The task is to find the biaxial strain in its plane that brings the minimum direct gap of PtSe2 (single layer) to 1.311 eV, within 0.020 eV, with revPBE calculations in SIESTA. No settings other than 0, +1.2, +2.4 and +4.8 % were accessible to the calculations.

The search starts at 0 %, which gives 1.535 eV. The value from the first run, made at an extreme setting, exceeds the target. With the search thus confined to one side, +2.4 % follows and gives 1.317 eV. This meets the target: at +2.4 % the value is 1.317 eV, after two runs in all.